### Finding the strain along [001] under uniaxial stress that gives Au2Pd10SeS (I4/mmm) the wanted density

To find the strain along [001] under uniaxial stress that brings the density of Au2Pd10SeS (I4/mmm) to 11.462 g/cm³, within a tolerance of 0.005 g/cm³, a sequence of PET-OMat-S calculations was run with UPET 0.3.1. In practice this question can only be addressed at -1, 0, +1 and +2 %, since these are the only settings at which runs are possible.

A calculation at 0 % provides the starting value of 11.451 g/cm³.

The result so far was too low, and since stretching a crystal usually lowers its density, the next run used -1 %, which gave 11.478 g/cm³. Although the neighbouring settings -1 % and 0 % bracket the target of 11.462 g/cm³, neither result lies within the tolerance, so no setting meets the requirement. Of the two, 0 % comes closest with 11.451 g/cm³, and linear interpolation places the target at about -0.4 %.